Finding the biaxial strain in the (001) plane at which Ge4Te3Se (Pmc2_1) reaches a wanted minimum direct gap

For Ge4Te3Se (Pmc2_1), we ask which biaxial strain in the (001) plane gives a minimum direct gap of 0.468 eV, with a tolerance of 0.008 eV, and answer it with TM runs in VASP. The geometries used here come from earlier relaxations with r2SCAN+rVV10. Runs can be performed at -1.5, 0, +1.5 and +3 %, but not at any intermediate setting.

At 0 %, the first result is 0.539 eV. The value is above the target. A second run at +3 % is needed to find the direction, and gives 0.624 eV. A linear estimate from the last two results points to about -2.5 %, so we run at -1.5 % and obtain 0.473 eV. This is within the tolerance, so the search ends here after three runs.